Using VASP 6.6.1 with PBE, we search for the biaxial strain in the (10-10) plane at which the density of Al3Ga3SbAs5 (P3m1) equals 4.491 g/cm³, allowing 0.020 g/cm³. Runs can be performed at -3, -1.5, 0, +1.5 and +3 %, but not at any intermediate setting.

At 0 %, the first result is 4.400 g/cm³. Because stretching a crystal usually lowers its density, a value that is too low points toward -3 %. That run gives 4.587 g/cm³.

The last two runs suggest, on a straight line, a setting of about -1.5 %. We use -1.5 % and get 4.492 g/cm³. That result meets the target of 4.491 g/cm³ within the tolerance, and we stop after three runs.